Our goal is to find, among 17 crystals of three elements, a crystal with a density of 7.2 g/cm³, to within 0.3 g/cm³. The density is calculated with PET-MAD-S 1.6 in UPET, one candidate at a time.

The table below gives the mean atomic mass of each candidate, which we know in advance.

```
candidate  structure  mean atomic mass (u)
Hf3PtS8         R-3m                    82
CdPbS2         P-4m2                    96
Cs4PCl         P-6m2                   100
In4N3F3           C2                    56
Zr2In3Au3      P-4m2                   140
BaLiSb         P-6m2                    89
Zn4SeO3        P-43m                    49
AlB5N6          P3m1                    14
TaSiGe        P3_212                    94
GeSeS             C2                    61
Ca3SnTe4       Pm-3m                    94
SiSnPb3          R3m                   154
Au2SnBi        P-6m2                   180
Sn3Se2S       I4/mmm                    91
Ge2N2O          Imm2                    38
Al3AsN2        I-4m2                    31
Al3Ga2As5        R3m                    60
```

We can use a trend from earlier results: among crystals of three elements, the mean atomic mass and the density mostly rise together. So when the density should be higher, we pick a candidate whose mean atomic mass is higher. The first candidate is Cs4PCl, which gives 4.1 g/cm³. As the result falls short of the target, SiSnPb3, with a higher mean atomic mass of 154 u, is calculated next and gives 7.1 g/cm³. This is the crystal we were looking for, so the search ends here.